Task: find the strain along [0001] under uniaxial stress at which NaCoO2 (R-3m) has a mean nearest-neighbour distance of 1.9974 Å (tolerance 0.0006 Å). Calculations are run with LDA in SIESTA. Runs are possible only at the following settings: -4.5, -3, -1.5 and 0 %.

A first run at 0 % gives 2.0015 Å. Because stretching a crystal usually moves its atoms apart, and the value obtained so far is too high, the search was moved to -3 %. This run gave 1.9933 Å. The linear estimate is about -1.5 %. Nearest setting: -1.5 %. Result: 1.9972 Å. The result lies within the tolerance of the target, so the search was ended after three runs.